Using PET-OMat-S in UPET, I calculated the Young's modulus for one candidate at a time, to find which of 12 crystals that contain vanadium reaches 159.40 GPa within 10.00 GPa. Earlier calculations provide the formation energy for all of the candidates, which I list here.

<table>
<tr><th>candidate</th><th>structure</th><th>formation energy (eV/atom)</th></tr>
<tr><td>Nb3V2CN4</td><td>R-3m</td><td>-0.83</td></tr>
<tr><td>TaNbVC3</td><td>Imm2</td><td>-0.51</td></tr>
<tr><td>V3Mo5</td><td>Im-3m</td><td>-0.11</td></tr>
<tr><td>ZrTi2VSi4</td><td>Cmmm</td><td>-0.47</td></tr>
<tr><td>Ti2V2PdSi3</td><td>Pmmm</td><td>-0.48</td></tr>
<tr><td>V12Si2GeSn</td><td>Fm-3</td><td>-0.32</td></tr>
<tr><td>Ti2VSi3</td><td>Amm2</td><td>-0.49</td></tr>
<tr><td>VCr3N4</td><td>Pmmm</td><td>-0.59</td></tr>
<tr><td>VMnP2</td><td>P-3m1</td><td>-0.67</td></tr>
<tr><td>VCr3Si4</td><td>R3</td><td>-0.32</td></tr>
<tr><td>Ta4VN5</td><td>P-6m2</td><td>-1.17</td></tr>
<tr><td>Nb5VN6</td><td>P-6m2</td><td>-1.05</td></tr>
</table>

Among crystals that contain vanadium, a higher formation energy has mostly gone together with a lower Young's modulus in earlier results, and this guided the search.

1. Starting with Nb3V2CN4, I obtained a Young's modulus of 255.46 GPa.
2. As the value was too high, I moved to VCr3N4, whose formation energy of -0.59 eV/atom is higher. It gave 290.86 GPa.
3. This went against the rule of thumb: with VCr3N4, the value moved further from the target. Evidently the formation energy is not the only factor, and I continued. As the value was too high, I moved to V12Si2GeSn, whose formation energy of -0.32 eV/atom is higher. It gave 145.92 GPa.
4. The result being too low, the next candidate was ZrTi2VSi4, which has a lower formation energy (-0.47 eV/atom). It gave 90.82 GPa.
5. The result for ZrTi2VSi4 moved away from the target, against the rule of thumb, so the formation energy is evidently not all that counts. I continued the search nonetheless. As the value was too low, I moved to TaNbVC3, whose formation energy of -0.51 eV/atom is lower. It gave 431.96 GPa.
6. This value is too high. A higher formation energy was called for, so I chose Ti2V2PdSi3, at -0.48 eV/atom, which gave 163.32 GPa.

This is the crystal sought. The search took six runs in total.